Using SevenNet 0.13.0 at the SevenNet-0 level, I search for the strain along [11-20] under uniaxial stress that brings the volume per atom of Lu2S3 (R-3c) to 23.96 Å³, with a tolerance of 0.01 Å³. For this question I was limited to -2, -1, 0, +1 and +2 %.

The initial run at 0 % gives a value of 23.89 Å³. At this point my result was too low. It is known that stretching a crystal usually gives it more volume, so the next setting I chose was +1 %, and it yielded 23.96 Å³. This is close enough to 23.96 Å³ to meet the tolerance, and I stopped there.